The strain along [0001] under uniaxial stress at which the density of WC (WC type) attains 15.927 g/cm³, within 0.020 g/cm³, was located by means of PBEsol calculations in the unnamed code. Runs are available at -2.4, -1.2, 0, +1.2 and +2.4 % and at no other settings.

The first calculation, at +1.2 %, gave 15.691 g/cm³. The value obtained so far was too low. Since stretching a crystal usually lowers its density, the next run used 0 %, which gave 15.810 g/cm³. The last two results, joined by a straight line, point to about -1.2 %. A calculation at the nearest available setting, -1.2 %, gave 15.929 g/cm³. With this value inside the tolerance, the search was concluded.